**Matching a target elastic constant C33 within crystals that contain rhodium**

The target is an elastic constant C33 of 259 GPa, within 8 GPa, among 9 crystals that contain rhodium. We evaluate the candidates singly with MACE-MPA-0 in MACE. Previous calculations supply the formation energy for each candidate, listed here.

| candidate | structure | formation energy (eV/atom) |
|---|---|---|
| CeIn3Hg2Rh | P-4m2 | −0.33 |
| Al2CuRh | P4/mmm | −0.66 |
| Fe4Co3Rh | P4/mmm | −0.04 |
| AlCo2Rh | R-3m | −0.07 |
| Ga2Fe3Co3Rh2 | P4mm | −0.25 |
| Rh8Mo | I4/mmm | −0.11 |
| CoRh7Ru6 | P3m1 | 0.04 |
| Al7Rh3WMo | P312 | −0.42 |
| Hf2VRh | P4/mmm | −0.44 |

Earlier results for crystals that contain rhodium show that those with a higher formation energy mostly have a higher elastic constant C33. This guides the choice of candidates.

The first candidate is Fe4Co3Rh, and its elastic constant C33 comes out as 293 GPa. Too high. The next candidate, Rh8Mo, has a lower formation energy (−0.11 eV/atom) and yields 418 GPa. The rule of thumb fails for Rh8Mo, whose result moves away from the target, showing that the formation energy does not settle everything. The search proceeds. Since the value lies above the target, we choose a lower formation energy and calculate Al7Rh3WMo (−0.42 eV/atom), which gives 271 GPa. From a linear estimate, the target lies at a formation energy of about −0.45 eV/atom. Among the candidates left, Hf2VRh is closest with −0.44 eV/atom, giving 258 GPa. It is the crystal the search is after, so no further candidate is checked.